The task is to find the biaxial strain in the (11-20) plane at which B2PN (P3m1) has a maximum zone-centre phonon frequency without LO shift of 933.7 cm⁻¹, to within 4.0 cm⁻¹. The calculations use LDA in CP2K 2026.2. Only the following settings are available for runs: -1, 0, +1 and +2 %.

The run at -1 % comes first and gives 1007.5 cm⁻¹. The result at the extreme setting exceeds the target, which leaves settings on a single side. Of these, 0 % is the next to run, and it returns 986.2 cm⁻¹.

Drawing a straight line through the last two results, we expect the target near +2.5 %. We run at +2 %, the closest setting available, and obtain 933.0 cm⁻¹. We have reached the target of 933.7 cm⁻¹ within the tolerance, which ends the search.